**Searching crystals of space group Imm2 for a crystal with a given minimum direct gap**

For 11 crystals of space group Imm2, the minimum direct gap is calculated with PBE in CP2K, candidate by candidate, until one reaches 2.3 eV within 0.1 eV.

For each candidate, the mean nearest-neighbour distance is already known from earlier calculations:

| candidate | mean nearest-neighbour distance (Å) |
|---|---|
| Sc4GaIn2N7 | 2.234 |
| Sc3AlInN5 | 2.179 |
| SrCaTi2O6 | 2.028 |
| ScAlInAs3 | 2.583 |
| Na2Bi2SeS3 | 2.851 |
| Ga3As2P | 2.428 |
| Zn3Cd4Se7 | 2.565 |
| Ge3PbSe2S2 | 2.628 |
| Zn3Cd4Te7 | 2.758 |
| Zn3Cd4S7 | 2.441 |
| Si2N2O | 1.677 |

In crystals of space group Imm2, the minimum direct gap is mostly smaller when the mean nearest-neighbour distance is larger, as earlier results show. The search uses this trend to pick candidates.

1. The first candidate is ScAlInAs3, with a minimum direct gap of 1.0 eV.
2. To raise the result, the search moves to a smaller mean nearest-neighbour distance, choosing Sc4GaIn2N7 (2.234 Å). Its result is 1.1 eV.
3. Since the value is below the target, a crystal with a smaller mean nearest-neighbour distance is chosen next. This is Si2N2O, at 1.677 Å, and it gives 4.7 eV.
4. Drawing a straight line through the last two results places the target near a mean nearest-neighbour distance of 2.048 Å. Next is SrCaTi2O6 (2.028 Å), which gives 2.3 eV.

The target is met by SrCaTi2O6, at 2.3 eV, after four runs.